The question is which of 14 crystals that contain aluminium reaches a Young's modulus of 32 GPa, within 7 GPa. Each candidate is calculated in turn, with CHGNet 0.3.0 in the chgnet package. The candidates and their volume per atom, as known from earlier calculations, are as follows.

```
candidate     structure  volume per atom (Å³)
SrTiAl2O6        P4/mmm                10.108
AlAs           wurtzite                23.553
Y2AlN3             Immm                12.923
Al3WMo2O12         C2/m                10.540
AlAs        zinc blende                23.565
Al2BAs3            P3m1                19.847
AlGaIn2N4            Pm                13.354
NaLaTaAlO6        F-43m                11.766
AlRh          CsCl type                13.570
AlIn3P4           P-43m                24.491
Al2O3              C2/m                 9.660
AlN            wurtzite                10.625
AlSb           wurtzite                29.965
InAlN2             P3m1                13.268
```

For crystals that contain aluminium, earlier results link volume per atom and Young's modulus. A larger volume per atom mostly comes with a lower Young's modulus. The choice below follows this.

The search starts with AlIn3P4. Result: 22 GPa. This is too low. The next choice is AlAs (zinc blende), whose volume per atom is smaller, at 23.565 Å³. It gives 17 GPa. The result for AlAs (zinc blende) moved away from the target. This goes against the rule of thumb. So the volume per atom is not all that counts. The search goes on. With the result below the target, we turn to a smaller volume per atom. The candidate AlAs (wurtzite) has a volume per atom of 23.553 Å³ and gives 34 GPa. This crystal meets the target. The search is complete.